Finding a desired density among crystals of space group P6/mmm that contain hydrogen

This search covers 14 crystals of space group P6/mmm that contain hydrogen. We seek a density of 7.5 g/cm³ within 0.2 g/cm³. Each candidate is calculated in turn with PBE in VASP.

We already know the mean atomic mass of all candidates. The table shows it.

```
candidate  mean atomic mass (u)
Sn2H3Br                      53
LiRe2H3                      64
TiBH                         20
Hf4H3                       102
CsH6                         20
HgH5                         34
PtH5                         33
RuH2Cl                       35
Tl2Sn2H5                     72
ScH3Br2                      35
Sn2H                         79
CaPtH2                       59
Ga3H5                        27
Zr3H2                        55
```

Among crystals of space group P6/mmm that contain hydrogen, those with a higher mean atomic mass mostly have a higher density, according to earlier results. The search uses this trend. We start with TiBH. It gives 4.2 g/cm³. Since the value is too low, we try Sn2H3Br. Its mean atomic mass of 53 u is higher. The result is 5.5 g/cm³. Since this is too low, a crystal with a higher mean atomic mass is taken next: Sn2H, with a mean atomic mass of 79 u, which gives 6.1 g/cm³. Below the target, the search moves to a higher mean atomic mass and takes Hf4H3 (102 u). This gives 8.7 g/cm³. The search found no matching crystal. Judging by the results and the guiding rule, the wanted mean atomic mass lies between 79 u and 102 u. The untried candidates all fall outside these limits. Of the computed crystals, Hf4H3 came nearest, at 8.7 g/cm³.